### The band gap of crystals of four elements and selection of a candidate with the target value

Which of 10 crystals of four elements has a band gap of 4.51 eV, within 0.10 eV, was determined by calculating the band gap of the candidates one by one with PBE in VASP 6.6.1. The crystal structures had been relaxed beforehand with PBEsol. The following table gives the known mean atomic mass for each candidate.

```
candidate    structure  mean atomic mass (u)
Sr2ZrSnO6         Amm2                    48
TaWMoP3           P3m1                    92
GeSnPb2C2         Imm2                   105
Co3Ni3Sn4S4         Cm                    68
Zn4SiSnO8          I-4                    38
InNi2AsO6           R3                    40
GaTlTeSe          Amm2                   120
ZrSi2GeO8           C2                    29
Al2GaIn2P5         R3m                    51
ZnCdH2F2          Cmmm                    36
```

Candidates were selected with the help of earlier results for crystals of four elements, which show that a higher mean atomic mass mostly coincides with a smaller band gap.

1. The search was started with Al2GaIn2P5, giving 1.13 eV.
2. A crystal with a lower mean atomic mass was required, since the result was too low. For ZrSi2GeO8, with 29 u, the calculation yielded 4.47 eV.

This crystal is therefore the one that was sought, and the search was ended.